### Matching a required band gap within a set of crystals of space group Im-3m that contain oxygen

Among 8 crystals of space group Im-3m that contain oxygen, a crystal with a band gap of 2.6 eV, within 0.1 eV, was sought. Candidates were calculated one after another using PBEsol in Quantum ESPRESSO 7.5. Each candidate is listed below with its mean atomic mass, which was known before the search.

```
candidate    mean atomic mass (u)
BaSr3Sn4O12                 53.35
La3YTi4O12                  44.45
Ba3SrSn4O12                 58.32
La3YSc4O12                  43.87
LaY3Al4O12                  35.28
La3YAl4O12                  40.28
La3YFe4O12                  46.05
K3W4O12                     54.98
```

In earlier results for crystals of space group Im-3m that contain oxygen, a smaller band gap was mostly found where the mean atomic mass was higher. This trend guided the search.

The first calculation, for La3YAl4O12, gave 3.3 eV.

Since the last result exceeded the target, La3YTi4O12 was tried next, as its mean atomic mass of 44.45 u was higher. It gave 0.0 eV.

A straight line through the last two results gave about 41.16 u for the mean atomic mass at the target. The candidate left closest to this was La3YSc4O12, at 43.87 u, and it gave 2.6 eV.

This crystal was accepted as the one sought, which ended the search.